In this example, the strain along [001] under uniaxial stress is sought at which the volume per atom of ZrCo2Si2 (I4/mmm) reaches 13.239 Å³, within 0.010 Å³. The question is answered by calculations with PBEsol in VASP. Runs are restricted to a fixed set of settings, namely -1.5, 0, +1.5 and +3 %.

To begin with, a calculation is made at +3 %. It gives 13.339 Å³.

The result obtained so far is too high. This can be corrected by using the fact that stretching a crystal usually gives it more volume. On that basis 0 % is chosen, giving 13.152 Å³.

If a straight line is drawn through the last two results, the target is reached at about +1.4 %. The run is made at the nearest available setting, +1.5 %, and gives 13.242 Å³.

The target is therefore met within the tolerance, and the search ends here after three runs.